This section looks for the pressure that gives AgPN2 (I-42d) a band gap of 3.641 eV, allowing a tolerance of 0.020 eV. The calculations were carried out with HSE06 in Quantum ESPRESSO 7.5. Prior to the calculations reported here, each structure was relaxed with r2SCAN. For this part of the report, the only settings that could be modelled were 0, 4, 8, 12 and 16 GPa.

Starting at 8 GPa gives a value of 3.574 eV. This is too low, and one run does not show which way to go, so a second run was made at 16 GPa. It gives 3.715 eV.

The last two runs, joined by a straight line, point to about 11.8 GPa. At 12 GPa, the closest setting to that, the value is 3.647 eV. The result is within the tolerance of the target, so the search finished after three runs.